The question is which of 15 crystals of two elements has a maximum zone-centre phonon frequency without LO shift of 279.2 cm⁻¹, within 10.0 cm⁻¹. The maximum zone-centre phonon frequency without LO shift is calculated with SCAN in GPAW, one candidate at a time.

Known values of the mean nearest-neighbour distance from earlier calculations are listed for all candidates.

```
candidate	structure	mean nearest-neighbour distance (Å)
RuSi2	fluorite	2.4356
RbCl	rock salt	3.2845
CdTe	rock salt	3.0231
GaNi	CsCl type	2.4816
Si3Ge	R3m	2.3629
Al3Rh	Cu3Au type	2.7151
AlSb	zinc blende	2.6643
TaRu	CsCl type	2.7200
Al3Cu	Cu3Au type	2.7472
SiGe	zinc blende	2.4005
GeTe	R3m	2.8388
CdO	zinc blende	2.1903
ZrRu	CsCl type	2.8158
YAu	CsCl type	3.0837
CoSi2	fluorite	2.3000
```

For crystals of two elements, earlier results link the mean nearest-neighbour distance to the maximum zone-centre phonon frequency without LO shift. A larger mean nearest-neighbour distance mostly means a lower maximum zone-centre phonon frequency without LO shift. Candidates are chosen accordingly.

Run 1: RbCl. Result: 135.3 cm⁻¹.

The value lies below the target. So the next candidate should have a smaller mean nearest-neighbour distance. GeTe is chosen, at 2.8388 Å. Its result is 127.2 cm⁻¹.

The step to GeTe went the wrong way. The mean nearest-neighbour distance is therefore not the only factor. Since the value is too low, GaNi follows. Its mean nearest-neighbour distance of 2.4816 Å is smaller. The calculation gives 214.1 cm⁻¹.

The last two results define a straight line. It reaches the target near a mean nearest-neighbour distance of 2.2140 Å. CdO is the nearest candidate left, at 2.1903 Å. It gives 328.8 cm⁻¹.

A straight line through the last two results puts the target at a mean nearest-neighbour distance of about 2.3163 Å. Among those left, CoSi2 comes nearest, at 2.3000 Å. It gives 345.0 cm⁻¹.

The rule of thumb fails for CoSi2. Its result lies further from the target. Other factors besides the mean nearest-neighbour distance matter. Since the value is too high, RuSi2 follows. Its mean nearest-neighbour distance of 2.4356 Å is larger. The calculation gives 273.0 cm⁻¹.

This crystal matches the target of 279.2 cm⁻¹. The search is complete after six runs.